Which biaxial strain in the (0001) plane gives the density we want for CdPtF6 (R-3)

Goal: find the biaxial strain in the (0001) plane that brings the density of CdPtF6 (R-3) to 6.174 g/cm³, give or take 0.020 g/cm³. Method: PBEsol, code: the unnamed code. The setup allows runs at -2.4, -1.2, 0, +1.2 and +2.4 % and at nothing in between.

The first run, at 0 %, gives 6.250 g/cm³.

The value so far is too high. Since stretching a crystal usually lowers its density, the next setting to try is +2.4 %, which gives 6.092 g/cm³.

A straight line through the last two runs reaches the target at about +1.2 %. The nearest setting we can use is +1.2 %, and it gives 6.170 g/cm³.

This is close enough to the target of 6.174 g/cm³, and the search stops after three runs.